A screen of point defects in crystals that contain gallium for a given maximum gap near the Fermi level

The question here is which of the 11 point defects in crystals that contain gallium comes to a maximum gap near the Fermi level of 2.17 eV, to within 0.07 eV. Calculations are done one candidate at a time, with PBEsol in Quantum ESPRESSO 7.5. The candidates and their distances to the site's neighbours, as obtained in earlier calculations, are as follows:

\begin{tabular}{lrrr}
\hline
candidate & crystal structure & defect & mean distance to neighbours (Å) \\
\hline
Ga3AlN4 & Pm & In-doped, cell of 32 atoms & 2.109 \\
AlGaInN3 & P3m1 & Ge-doped, cell of 24 atoms & 1.958 \\
GaInP2 & P-4m2 & S-doped, cell of 32 atoms & 2.537 \\
Y2ScGaN4 & R-3m & 25\% Ca & 2.450 \\
GaP & zinc blende & 6.25\% Si & 2.277 \\
AlGaO3 & Cm & Ge-doped, cell of 30 atoms & 2.045 \\
AlGaAsP & Pmm2 & 25\% Zn & 2.378 \\
AlGaPN & P3m1 & 25\% Pb & 2.469 \\
Al5GaN6 & P3m1 & 20\% Si & 1.853 \\
AlGa2N3 & Immm & 6.67\% C & 2.089 \\
GaPbBO4 & Pnma & Ge-doped, cell of 28 atoms & 1.920 \\
\hline
\end{tabular}

Earlier work on point defects in crystals that contain gallium suggests that their distances to the site's neighbours and maximum gaps near the Fermi level mostly move in opposite directions, a larger distance to the site's neighbours going with a smaller maximum gap near the Fermi level. That guided the selection here.

The first candidate is Ge-doped AlGaO3, with a maximum gap near the Fermi level of 2.49 eV. To bring the value down, a candidate with a larger distance to the site's neighbours is needed. In-doped Ga3AlN4, whose distance to the site's neighbours is 2.109 Å, gives 2.13 eV. As this is close enough to the target of 2.17 eV, no further crystals were examined.